To locate the pressure giving a minimum direct gap of 1.72 eV (within 0.02 eV) for Ga2O3 (Cmcm), a series of PBEsol calculations was run in the unnamed plane-wave code. The grid of settings comprised -2, -1, 0, 0.3, 0.7, 1.5, 3, 5, 7.5 and 10 GPa only.

A first calculation was made at 0 GPa and gave 1.53 eV. The result fell short of the target. With only one point available, the direction of change was unknown, and a further run at -1 GPa gave 1.48 eV.

The straight line through the previous two runs crossed the target at about 3.80 GPa. At 3 GPa, the setting nearest to this, the value was 1.65 eV. According to a linear estimate based on the last two runs, the target lay at about 4.65 GPa. The next run was therefore made at 5 GPa, giving 1.73 eV. This lay close enough to the target of 1.72 eV, and the search stopped after four runs.